Using PBEsol in VASP 6.6.1, we look for the strain along [11-20] under uniaxial stress that brings the mean nearest-neighbour distance of ZnTe (wurtzite) to 2.6279 Å, within 0.0001 Å. What we have to work with is a fixed set of settings, namely -2, -1, 0, +1 and +2 %.

The first run is at 0 %, and it comes out at 2.6271 Å. What we have so far is too low. Physics helps here: stretching a crystal usually moves its atoms apart. Following that, the next setting is +2 %, and it gives 2.6279 Å. That result is within the tolerance, and the search ends.